For Si3N4 (P6_3/m), the strain along [1-100] under uniaxial stress was sought at which the volume per atom equals 10.425 Å³, within 0.010 Å³. The answer was obtained from PBEsol calculations in VASP 6.6.1. The settings at which runs are possible are limited to -2.4, -1.2, 0, +1.2 and +2.4 %.

At 0 %, the first run gave 10.476 Å³. The run so far gave a value that is too high, and stretching a crystal usually gives it more volume. This points towards -2.4 %, which was run next and gave 10.364 Å³. From a straight line through the last two runs, the target is expected at about -1.1 %. The closest available setting is -1.2 %, and it gave 10.420 Å³. The tolerance is met by this value, so the search was concluded.